## The effective electron mass of crystals that contain zirconium and the closest match to a target

Of 10 crystals that contain zirconium, one is sought whose effective electron mass comes to 0.85 mₑ, within 0.05 mₑ. Each candidate is calculated in turn with PBE in VASP.

Each candidate's band gap, as found in earlier calculations, appears in the table below.

```
candidate,band gap (eV)
Zr2SeO3 (Pmm2),1.383
Li2ZrAlBO6 (R3m),3.135
ZrTi2GeO8 (P2),2.670
ZrPt2SnS8 (C2/m),0.538
BaSrZr2O6 (I-42m),3.476
MgZrB2O6 (R-3),4.235
SrZrAl2O6 (R32),3.490
ZrTiO4 (Pmmn),2.257
Zr3HfS8 (P-42m),0.948
Ba3Zr2SnO9 (P-3m1),3.881
```

Among crystals that contain zirconium, a larger band gap has mostly gone with a larger effective electron mass in earlier results, and the search uses this as a guide.

1. The first candidate is Li2ZrAlBO6, with an effective electron mass of 0.57 mₑ.
2. Since the value lies below the target, BaSrZr2O6 is chosen next for its larger band gap of 3.476 eV. It yields 0.69 mₑ.
3. By a linear estimate, the target lies at a band gap of about 3.931 eV. The next candidate is Ba3Zr2SnO9, nearest at 3.881 eV, with a result of 0.85 mₑ.

The result lies within the tolerance, so this crystal is the one sought. The search took three runs.